# Selection among crystals of space group P-3m1 that contain oxygen by elastic constant C44

Target: elastic constant C44 = 35.76 GPa ± 5.00 GPa. Candidates: 13 crystals of space group P-3m1 that contain oxygen. Method: PBEsol in VASP, one candidate per run.

The formation energy of each candidate is known from earlier calculations and is listed below.

| candidate | formation energy (eV/atom) |
|---|---|
| ScAlCu2O4 | −2.2298 |
| ScAl2GaO6 | −2.9311 |
| Th2ZrO6 | −3.7974 |
| GaAu2BiO4 | −0.8356 |
| AlGaAg2O4 | −1.6873 |
| GaInAg2O4 | −1.1734 |
| GaAg2BiO4 | −0.9036 |
| AlGaIn2O4 | −1.8884 |
| ScInAg2O4 | −1.7245 |
| LuScAl2O6 | −3.4091 |
| GaCu2BiO4 | −0.9788 |
| Sc2O3 | −3.5526 |
| BaSnP2O8 | −2.4314 |

The choice is guided by earlier results for crystals of space group P-3m1 that contain oxygen, in which a higher formation energy was mostly accompanied by a lower elastic constant C44. Calculation begins with ScInAg2O4, which gives 12.10 GPa. The value is below the target, which calls for a lower formation energy. ScAlCu2O4, at −2.2298 eV/atom, gives 25.91 GPa. From a straight line through the two latest results, the formation energy sought is about −2.5902 eV/atom, so BaSnP2O8, whose formation energy of −2.4314 eV/atom is nearest among those remaining, is calculated next. It gives 36.99 GPa. This is the crystal sought. The search is complete after three runs.